A mean nearest-neighbour distance of 2.458 Å, within 0.030 Å, is to be found among 10 crystals of space group Ima2. Calculations with PBEsol in VASP 6.6.1 are carried out for one candidate at a time. The table below lists the known mean atomic mass of each candidate.

| candidate | mean atomic mass (u) |
|---|---|
| Al3BSbAs3 | 54.79 |
| GaAgTe2 | 108.20 |
| AlInSbAs | 84.62 |
| GaAlP2 | 39.66 |
| Ga2TeS | 74.78 |
| TiSnN2 | 48.65 |
| GaAlSb2 | 85.06 |
| GaAlAs2 | 61.64 |
| GaAlN2 | 31.18 |
| TaWSi | 130.96 |

The choice is guided by a trend seen in earlier results for crystals of space group Ima2: among them, a higher mean atomic mass mostly goes with a larger mean nearest-neighbour distance.

The calculation is first performed for Ga2TeS, yielding a mean nearest-neighbour distance of 2.585 Å. This result is too high, so a crystal with a lower mean atomic mass is taken next: GaAlAs2, with a mean atomic mass of 61.64 u. It gives 2.455 Å. This crystal meets the target of 2.458 Å within the tolerance and is thus the one that was sought. The search required two runs.